## Which of the crystals of space group I4/m that contain selenium has the wanted mean nearest-neighbour distance?

Which of 11 crystals of space group I4/m that contain selenium has a mean nearest-neighbour distance of 2.68 Å, within 0.01 Å? I calculate the mean nearest-neighbour distance with PET-OMat-S in UPET 0.3.1, one candidate at a time. As a guide, here is the known mean atomic mass of each candidate.

| candidate | mean atomic mass (u) |
|---|---|
| Ba2CuTeSe6 | 94.0 |
| Sc5As4Se | 60.3 |
| Hf5Se4 | 134.3 |
| Ti5Se4 | 61.7 |
| In6TeSe2S12 | 64.7 |
| Ba2CuWSe6 | 99.6 |
| Ag4TeSe5 | 95.4 |
| In6Te2SeS12 | 67.0 |
| Al2TeSe4 | 71.1 |
| Nb5Se4 | 86.7 |
| In2SeS4 | 62.4 |

Earlier results for crystals of space group I4/m that contain selenium show that those with a higher mean atomic mass mostly have a larger mean nearest-neighbour distance. I use this to guide my choice.

The first candidate is Al2TeSe4. Its mean nearest-neighbour distance comes out as 2.49 Å. The result lies below the target. Next I take Ba2CuWSe6, with a higher mean atomic mass of 99.6 u, and obtain 2.68 Å. This crystal meets the requirement, so no further candidates need to be checked.